# Search over biaxial strain in the (010) plane for a target volume per atom in PtIrGe2 (Pmc2_1)

The target is a volume per atom of 15.987 Å³ for PtIrGe2 (Pmc2_1), with a tolerance of 0.020 Å³. We vary the biaxial strain in the (010) plane and compute each setting with MACE-MPA-0 in MACE. Runs are possible only at -3.6, -2.4, -1.2 and 0 %, and the search therefore stays within this set.

We begin with a run at 0 %. It gives 16.300 Å³.

So far the value is too high. We know that stretching a crystal usually gives it more volume. The next run therefore uses -2.4 % and returns 15.990 Å³. The result meets the target of 15.987 Å³ within the tolerance, so the search stops here.